# Finding a wanted density among crystals that contain iron

Which of 13 crystals that contain iron has a density of 8.0 g/cm³, within 0.3 g/cm³? Each candidate is calculated in turn. The calculations use PBEsol in Quantum ESPRESSO. Each candidate's mean atomic mass is given in the following table.

| candidate | structure | mean atomic mass (u) |
|---|---|---|
| MgFeF4 | Cmmm | 26.02 |
| CaFeO2 | P4/mmm | 31.98 |
| FeW3 | Fm-3m | 151.84 |
| Fe3Ni | Cmmm | 56.56 |
| FeNi2Te4 | spinel | 97.66 |
| Sr4Fe4O11 | Cmmm | 39.47 |
| FeNiO2 | P4/mmm | 36.63 |
| BaFe2As2 | I4/mmm | 79.77 |
| MnFeNi5Pt | Pmm2 | 74.92 |
| Fe6CoPd5 | P4/mmm | 77.18 |
| MgGa6Fe6 | P6/mmm | 59.82 |
| Mn6Fe3Si2Ge | P-3m1 | 52.16 |
| BaSrFeH6 | F-43m | 31.87 |

The candidates are crystals that contain iron. For such crystals that contain iron, earlier results link a higher mean atomic mass with a higher density in most cases. The choice relies on this link.

CaFeO2 is calculated first. Its density is 4.7 g/cm³.

Too low. The next pick is Fe3Ni, whose mean atomic mass is higher, at 56.56 u. The result is 8.6 g/cm³.

Drawn straight through the last two results, the line meets the target near 52.78 u in mean atomic mass. Mn6Fe3Si2Ge comes nearest of the rest, at 52.16 u. The value is 8.0 g/cm³.

That is the crystal looked for. No further candidates are needed.